The target is a substitution energy of 0.92 eV, within 0.07 eV, among 10 indium-doped crystals. Each candidate is calculated separately with MACE-MPA-0 in MACE. The distance to the site's neighbours of the candidates, taken from earlier calculations, is listed below.

| candidate | crystal structure | defect | mean distance to neighbours (Å) |
|---|---|---|---|
| Pb5Te3Se2 | R-3m | In-doped, cell of 30 atoms | 2.9868 |
| ScTi3N4 | Pm-3m | In-doped, cell of 32 atoms | 2.2475 |
| Au5Sn | R32 | In-doped, cell of 24 atoms | 2.9804 |
| Zn2Al3GaO8 | R-3m | In-doped, cell of 28 atoms | 2.0558 |
| GeTe | R3m | In-doped, cell of 54 atoms | 3.1295 |
| ZnSiN2 | I-42d | In-doped, cell of 32 atoms | 2.1557 |
| AlGaAsP | R3m | In-doped, cell of 28 atoms | 2.5905 |
| ZnGa2S4 | – | In-doped, sheet, cell of 28 atoms | 2.6047 |
| KAgMo2C2 | P-6m2 | In-doped, cell of 24 atoms | 3.0619 |
| AuPd | R-3m | In-doped, cell of 32 atoms | 2.8922 |

Earlier results for indium-doped crystals show that those with a larger distance to the site's neighbours mostly have lower values of substitution energy. This guides the choice. The first result, for In-doped AuPd, is −1.33 eV. Too low. Moving to a smaller distance to the site's neighbours, the next candidate is In-doped ScTi3N4 (2.2475 Å), which yields 5.01 eV. Linear estimate from the last two results: a distance to the site's neighbours of about 2.6634 Å. Next is In-doped ZnGa2S4, nearest at 2.6047 Å, giving −0.19 eV. The last two results, joined by a straight line, suggest a distance to the site's neighbours of about 2.5285 Å. Among the rest, In-doped AlGaAsP (2.5905 Å) is nearest. It gives 0.87 eV. Being close enough to 0.92 eV, this crystal ends the search.